## Adjusting biaxial strain in the (10-10) plane to reach a chosen strain normal to the plane in MgTe (NiAs type)

For MgTe (NiAs type), I searched for the biaxial strain in the (10-10) plane that brings the strain normal to the plane to -0.734 % ± 0.200 %. All runs used PBEsol in VASP. In this setup, runs are possible only at -2, -1, +1 and +2 %.

The first run, at -1 %, gave 0.840 %.
So far the result is too high. It is known that a crystal that is stretched in a plane usually gets thinner across it. On that basis I continued with +2 %, which gave -1.574 %.
A straight line through the last two runs reaches the target at about +1.0 %. The nearest available setting is +1 %, which gave -0.802 %.
The result lies within the tolerance of the target, so no further runs are needed.